Band gap of films that contain yttrium: screening for a target value

A crystal with a band gap of 3.633 eV (tolerance 0.100 eV) is sought among 12 films that contain yttrium. Each candidate is calculated in turn, using PBE in the unnamed code. From earlier calculations, the mean nearest-neighbour distance is available for every candidate. These values are tabulated below.

```
candidate,crystal structure,film,mean nearest-neighbour distance (Å)
Ba2YCu3O6(101),P4/mmm,11.1 Å,2.030
Y2Ni2BiSb(11-20),R3m,4.5 Å,2.564
YInB2N4(010),Cm,7.2 Å,1.660
YSc2N3(001),Cmcm,7.0 Å,2.216
YTaO4(010),P2/c,5.5 Å,1.950
NaY2ScS4(010),C2/m,5.8 Å,2.625
YScAlInN4(010),Cm,3.5 Å,1.928
Y2Si2O7(110),C2/m,5.4 Å,1.745
YSc3Al2In3N9(010),–,"7 Å, Al at the surface",2.173
Ba2YNbO6(110),Fm-3m,12.0 Å,2.165
YPtSb(110),half-Heusler,6.9 Å,2.785
YMnAl(100),–,"10 Å, Al at the surface",2.630
```

In earlier results for films that contain yttrium, the band gap is mostly smaller where the mean nearest-neighbour distance is larger. This was taken as a guide for the search among films that contain yttrium.

For Ba2YCu3O6(101), taken first, the band gap is found to be 0.000 eV.

Since the result is too low, Y2Si2O7(110) follows, its mean nearest-neighbour distance being smaller at 1.745 Å. It gives 3.683 eV.

This result meets the target of 3.633 eV, so the crystal sought has been found, after two runs.